# Which of the crystals that contain oxygen reaches the wanted Debye temperature?

We search 10 crystals that contain oxygen for one with a Debye temperature of 341 K, within 8 K, and calculate each candidate in turn with SevenNet-0 in SevenNet.

The known mean atomic mass of every candidate appears in the following table.

```
candidate,mean atomic mass (u)
ZnSiO3 (Pnma),28.3
MgGeO2 (R-3m),32.2
NaLiTa2O6 (Cmmm),48.8
V3MoO8 (Cm),31.4
NaPbO2 (P4/mmm),65.5
GdGaO3 (C2/m),55.0
Sr2CuAsO6 (Fm-3m),41.0
YCuO3 (cubic perovskite),40.1
LaLuSc2O6 (P-3m1),50.0
LuGaO3 (R-3),58.5
```

The choice of candidates follows earlier results for crystals that contain oxygen, in which those with a higher mean atomic mass mostly show a lower Debye temperature. The first candidate is Sr2CuAsO6, and its Debye temperature comes out as 438 K. This is too high, so we move to a crystal with a higher mean atomic mass: LaLuSc2O6, with 50.0 u. It gives 439 K. Contrary to the rule of thumb, the value for LaLuSc2O6 lies further off, so the mean atomic mass is not the whole story. We need a lower result, so we take LuGaO3, with a higher mean atomic mass of 58.5 u. The calculation gives 406 K. Too high, so we pick NaPbO2, with a higher mean atomic mass of 65.5 u, and get 341 K. That makes this crystal the one we want, and we stop here.